Which of 16 crystals that contain arsenic has a maximum zone-centre phonon frequency without LO shift of 375.66 cm⁻¹, within 10.00 cm⁻¹? The maximum zone-centre phonon frequency without LO shift is calculated with PET-OMAD-S in UPET for one candidate at a time.

For each candidate, the mean nearest-neighbour distance is already available from earlier calculations. Values are listed below.

\begin{tabular}{lrr}
\hline
candidate & structure & mean nearest-neighbour distance (Å) \\
\hline
In2SbAs & R3m & 2.69 \\
AlGa2As2P & Imm2 & 2.39 \\
GaInAs2 & P-4m2 & 2.51 \\
K2As4S7 & C2/c & 2.40 \\
BaRu2As2 & I4/mmm & 2.62 \\
Al2B6AsP7 & P3m1 & 2.03 \\
Ga2In3Sb3As2 & R3m & 2.65 \\
Ga3In2As4P & R3m & 2.46 \\
YAs & rock salt & 2.87 \\
TaAs2 & I4/mmm & 2.74 \\
RbCd2AsS & I-4m2 & 2.65 \\
Cd3AsP & Pmm2 & 2.67 \\
AlGa2AsP2 & Imm2 & 2.37 \\
CdSnAsP & R3m & 2.56 \\
Ag2PbAsP & P4mm & 2.69 \\
Ag6AsPS8 & Pm & 2.27 \\
\hline
\end{tabular}

For crystals that contain arsenic, earlier results indicate that maximum zone-centre phonon frequencies without LO shift mostly fall as mean nearest-neighbour distances rise. Candidates are chosen accordingly. Candidate 1, AlGa2As2P: maximum zone-centre phonon frequency without LO shift 411.63 cm⁻¹. Above target. Ga3In2As4P, whose mean nearest-neighbour distance is larger at 2.46 Å, gives 347.69 cm⁻¹. Linear estimate: target at mean nearest-neighbour distance ≈ 2.43 Å. The closest remaining candidate, K2As4S7 at 2.40 Å, gives 379.92 cm⁻¹. With a target of 375.66 cm⁻¹, this crystal meets the criterion, and no further crystals are needed.